**Searching crystals that contain magnesium for a target minimum direct gap**

Looking among 11 crystals that contain magnesium for a minimum direct gap of 2.24 eV within 0.08 eV. Minimum direct gap is calculated for one candidate at a time, with r2SCAN in VASP. Earlier calculations give the volume per atom of each candidate:

<table>
<tr><th>candidate</th><th>structure</th><th>volume per atom (Å³)</th></tr>
<tr><td>MgCdTe2</td><td>I-42d</td><td>34.49</td></tr>
<tr><td>MgS2</td><td>R-3m</td><td>20.39</td></tr>
<tr><td>MgAl2O4</td><td>spinel</td><td>9.41</td></tr>
<tr><td>MgCu2SiSe4</td><td>Pmn2_1</td><td>21.95</td></tr>
<tr><td>Mg2ZrHfO6</td><td>P4/mmm</td><td>13.39</td></tr>
<tr><td>KMgScH6</td><td>P-6m2</td><td>10.19</td></tr>
<tr><td>Mg3Zn2Be3S8</td><td>C2/m</td><td>17.13</td></tr>
<tr><td>MgCdHg2Te4</td><td>Pmm2</td><td>35.00</td></tr>
<tr><td>Mg3PN</td><td>Pm-3m</td><td>14.24</td></tr>
<tr><td>KMg4As2P</td><td>P4/mmm</td><td>24.68</td></tr>
<tr><td>Mg6ZnCdO8</td><td>P2/m</td><td>9.83</td></tr>
</table>

In earlier results for crystals that contain magnesium, the minimum direct gap is mostly smaller when the volume per atom is larger. This is used to pick candidates.

Beginning with MgCdHg2Te4, the result is 0.64 eV. The value lies below the target, and a candidate with a smaller volume per atom is taken: KMg4As2P (24.68 Å³), which gives 1.74 eV. The last two results, joined by a straight line, reach the target at a volume per atom of approximately 19.99 Å³. The next candidate is therefore MgS2 (20.39 Å³), giving 1.45 eV. Contrary to the guide, MgS2 is further off. Volume per atom alone does not set the result. Continuing. Since the value lies below the target, we move to a smaller volume per atom and take Mg3PN, at 14.24 Å³. It yields 2.19 eV. This crystal lies within tolerance of the target, and the search is complete.